I looked among 11 crystals of space group Imma for a formation energy of -0.90 eV/atom, within 0.05 eV/atom. The formation energy was calculated for one candidate after another, with PET-MAD-S 1.6 in UPET 0.3.1.

Values of the mean nearest-neighbour distance from earlier calculations are available for all candidates. They are listed here.

| candidate | mean nearest-neighbour distance (Å) |
|---|---|
| ZrAlAg | 2.81 |
| MgCuAg | 2.68 |
| WMo | 2.74 |
| CdCuAg | 2.68 |
| Sc2AlInN4 | 2.17 |
| ZrAlCu | 2.69 |
| ZrAlAu | 2.79 |
| Hf2SnN4 | 2.10 |
| AlCu | 2.57 |
| Hf2TaNbC4 | 2.26 |
| TiMoSe4 | 2.55 |

Among crystals of space group Imma, earlier results show that those with a larger mean nearest-neighbour distance mostly have a higher formation energy. I used this to guide the choice.

I started with Hf2SnN4, which gives -1.20 eV/atom. Since the result is too low, the next candidate has a larger mean nearest-neighbour distance. I chose Hf2TaNbC4 (2.26 Å), which gives -0.93 eV/atom. I therefore take this crystal as the answer to the search, after two runs in total.